The aim is to find the biaxial strain in the (111) plane giving Si (diamond) a density of 2.209 g/cm³, accurate to 0.009 g/cm³. Each run is a SevenNet-l3i5 calculation in SevenNet 0.13.0. Any answer must be taken from the settings that can actually be run, which are -1.5, 0, +1.5 and +3 %.

The first run, at -1.5 %, gives 2.331 g/cm³. So far the result is too high, and we know that stretching a crystal usually lowers its density. That points to 0 % as the next setting. It gives 2.284 g/cm³. A linear estimate from the last two runs gives about +2.4 %. The nearest setting we can use is +3 %, and it yields 2.191 g/cm³. Between 0 % and +3 % the result crosses the target, so we run at +1.5 %, which sits between the two. This yields 2.238 g/cm³. No setting meets the tolerance. The target of 2.209 g/cm³ lies between the results for +1.5 % and +3 %, which are neighbours among the available settings, but neither is close enough. The nearer of the two is +3 %, at 2.191 g/cm³. A straight line between the two results reaches the target at about +2.4 %.